**Screening of films that contain arsenic for a target work function**

Which of 13 films that contain arsenic has a work function of 3.988 eV within 0.060 eV? To answer this, the work function was calculated candidate by candidate using PBEsol in the unnamed plane-wave code. The mean nearest-neighbour distance of each candidate, taken from earlier calculations, is listed below.

| candidate | crystal structure | film | mean nearest-neighbour distance (Å) |
|---|---|---|---|
| CuAsS(001) | Pnma | 5.4 Å | 2.1539 |
| FeAs2(100) | Pnnm | 7.9 Å | 2.2711 |
| Nb3Si3As2N(100) | – | 10 Å, N at the surface | 2.3967 |
| NiAs(010) | Cmc2_1 | 5.4 Å | 2.2880 |
| BaPdAs(11-20) | – | 9 Å, Pd at the surface | 2.7107 |
| VCr2As2I2(001) | C2/m | 12.2 Å | 2.5499 |
| La5As4P(010) | Immm | 6.1 Å | 2.9262 |
| GaIn2Sb2As(010) | Imm2 | 13.3 Å | 2.6196 |
| MoAs2(110) | C2/m | 12.1 Å | 2.5234 |
| Ba2NiPdAs2(11-20) | – | 9 Å, Ni at the surface | 2.6098 |
| Hf2AsP(11-20) | P6_3/mmc | 5.5 Å | 2.4926 |
| NbMoAs2(10-10) | P-3m1 | 8.6 Å | 2.4861 |
| SrNiAgAs2(100) | I-4m2 | 8.5 Å | 2.5538 |

Among films that contain arsenic, a larger mean nearest-neighbour distance has mostly gone with a smaller work function in earlier results, and the selection was made accordingly.

The calculation for BaPdAs(11-20), taken first, yields 3.331 eV. This is below the target, so a crystal with a smaller mean nearest-neighbour distance was chosen next: NbMoAs2(10-10), whose mean nearest-neighbour distance is 2.4861 Å. It gives 4.581 eV. A straight line through the last two results puts the target at a mean nearest-neighbour distance of about 2.5927 Å. Of the remaining candidates, Ba2NiPdAs2(11-20) (2.6098 Å) comes nearest and gives 3.179 eV. From a straight line through the previous two results, the target corresponds to a mean nearest-neighbour distance of about 2.5384 Å. VCr2As2I2(001), at 2.5499 Å, is nearest among those left. Its result is 3.997 eV. The result matches the target of 3.988 eV within the tolerance, so this is the crystal sought.